There are 10 candidates, all crystals of space group C2/m. The goal is a net spin moment per atom of 1.178 μB, with a tolerance of 0.060 μB. Calculations use r2SCAN in VASP, one crystal at a time. The geometries are PBEsol-relaxed.

Earlier calculations give the density of states near the Fermi level of each candidate:

| candidate | DOS within 0.2 eV of the Fermi level (states/eV per atom) |
|---|---|
| Sr2RuSnO6 | 0.430 |
| Sr2ZrRuO6 | 0.254 |
| CoCu | 0.587 |
| Mn2Fe2Co | 0.866 |
| CoNi2Cu | 0.854 |
| Co5Ir | 0.897 |
| TaMnGe4 | 0.366 |
| SrEuGa8 | 0.281 |
| AlRuSb2O6 | 0.192 |
| Co2Ru | 1.045 |

For crystals of space group C2/m, density of states near the Fermi level and net spin moment per atom tend to rise together. Earlier results show a higher density of states near the Fermi level mostly paired with a larger net spin moment per atom. This steers the choice. First up: AlRuSb2O6, with a calculated net spin moment per atom of 0.101 μB. The result is too low. Next is CoCu, with a higher density of states near the Fermi level (0.587 states/eV per atom). It gives 0.871 μB. Too low. CoNi2Cu, with a higher density of states near the Fermi level of 0.854 states/eV per atom, comes next. It yields 0.749 μB. CoNi2Cu breaks the rule of thumb. Its result lies further from the target. So the density of states near the Fermi level is not all that counts. To bring the value up, we pick a crystal whose density of states near the Fermi level is higher: Co2Ru, at 1.045 states/eV per atom. The result is 1.197 μB. This is the crystal sought. The search ends.